Question: which strain along [110] under uniaxial stress gives AlP (zinc blende) a mean nearest-neighbour distance of 2.3697 Å, to within 0.0010 Å? Runs with VASP 6.6.1 at the PBEsol level settle it. The calculations are limited to -4.5, -3, -1.5 and 0 %.

First result: 2.3408 Å, at -4.5 %. -1.5 % is run next, because the value is too low and stretching a crystal usually moves its atoms apart. It gives 2.3591 Å. From a straight line through the last two runs, the estimate is +0.2 %. The run at 0 %, nearest to it, gives 2.3690 Å. With 2.3690 Å at 0 %, the target of 2.3697 Å is met after three runs.